## Search over pressure for a target density of Fe3Co3Ni2 (Pmmm)

Target: a density of 9.144 g/cm³ (tolerance 0.010 g/cm³) for Fe3Co3Ni2 (Pmmm), to be reached by adjusting the pressure. Method PBEsol, code VASP. The available settings are 0, 2, 4 and 6 GPa, and runs at any other setting are not possible.

The first run, at 0 GPa, gives 8.987 g/cm³. Value too low. The correction follows from the fact that pressure raises the density, so 2 GPa is run next and gives 9.070 g/cm³. From the last two runs, a linear estimate gives roughly 3.8 GPa. The closest setting that can be used is 4 GPa. It yields 9.151 g/cm³. This matches the target within tolerance. Three runs in total.